We want to find the shear strain between [010] and [100] at which Al6CuRu2 (C2/m) has a mean nearest-neighbour distance of 2.5513 Å, to within 0.0020 Å, using PET-MAD-S 1.6 calculations in UPET 0.3.1. Calculations are available only at the following settings: 0, +1.5, +3 and +4.5 %.

At 0 %, the first run gives 2.5602 Å.

Starting at the limit of the range, the first run gave too high a value. The remaining settings all lie on one side of it. Of these, +3 % comes next. Its run gives 2.5409 Å.

From a linear estimate based on the last two runs, the target should be reached near +1.4 %. The closest setting we can use is +1.5 %, and it yields 2.5519 Å.

With that, the target is met within the tolerance, and the search ends.

For reference, all of the runs discussed so far are collected in the following table in the order in which they were made.

```
strain (%)  mean nearest-neighbour distance (Å)
0                                        2.5602
3                                        2.5409
1.5                                      2.5519
```